Using PBE in VASP, I look for the pressure at which the volume per atom of ZrTiN2 (R-3m) equals 10.69 Å³, within 0.04 Å³. I can only run the calculations at 0, 5, 10 and 20 GPa, so the answer must be picked from these settings.

I start at 20 GPa and get 10.17 Å³.

The value so far is too low. Since pressure lowers the volume per atom, I know which side to search on, and I try 5 GPa next. It gives 10.68 Å³. That is within the tolerance, which ends the search.